At which strain along [001] under uniaxial stress does the mean nearest-neighbour distance of TaP (I4_1md) come to 2.5045 Å, within 0.0010 Å? This is answered with calculations using LDA in SIESTA. The choice is limited to -2, -1, 0, +1 and +2 %, because runs were possible only at these settings.

A first run at 0 % results in 2.4947 Å. Up to this point the value was too low. It is known that stretching a crystal usually moves its atoms apart, so the search moved to +2 % and obtained 2.5042 Å. The difference from the target is within the tolerance, and the search was complete after two runs.